At which shear strain between [010] and [001] does the mean nearest-neighbour distance of TiTaSi2Ge2 (F222) reach 2.5882 Å, within 0.0006 Å? This is answered with PBE calculations in SIESTA. The available settings are 0, +1.5, +3 and +4.5 %. Runs at other values are not possible.

Run 1 is at 0 %. It gives 2.5993 Å. Next run: +3 %, which gives 2.5916 Å. It was chosen because the first run used a setting at one end of the range and gave too high a value, so all remaining candidates lie on one side. The linear estimate from the last two runs is about +4.3 %. The nearest setting that can be used is +4.5 %. It gives 2.5882 Å. Since this lies within the tolerance, the setting is accepted and the search ends.